**Matching a required maximum zone-centre phonon frequency without LO shift within crystals that contain bismuth**

The question is which of 10 crystals that contain bismuth has a maximum zone-centre phonon frequency without LO shift of 804.2 cm⁻¹, within 20.0 cm⁻¹. I calculate the maximum zone-centre phonon frequency without LO shift with MACE-MPA-0 in MACE 0.3.16, one candidate at a time. The table below lists the volume per atom of each candidate from earlier calculations.

| candidate | volume per atom (Å³) |
|---|---|
| AlGaBi2 (P-4m2) | 32.87 |
| ScBiO3 (I4/mcm) | 13.42 |
| GaIn2BiSb2 (Imm2) | 34.91 |
| AgAu3Bi4O8 (Imm2) | 18.56 |
| Sr2SnBiP2 (P4mm) | 30.23 |
| NbBiO4 (I4_1/a) | 13.77 |
| YV2BiO8 (I-4) | 12.80 |
| Ba2LaCu2BiO7 (Pmm2) | 15.68 |
| InFeBi2O6 (R3) | 14.05 |
| MgGeBi2 (I-42d) | 35.30 |

Earlier results for crystals that contain bismuth show that those with a larger volume per atom mostly have a lower maximum zone-centre phonon frequency without LO shift. This relation guides the choice among the candidates.

I began with Ba2LaCu2BiO7. Its maximum zone-centre phonon frequency without LO shift comes out as 517.9 cm⁻¹. Since the result is below the target, I picked a crystal with a smaller volume per atom: YV2BiO8, at 12.80 Å³. It gives 800.2 cm⁻¹. The result meets the target value 804.2 cm⁻¹, so this is the crystal I was looking for.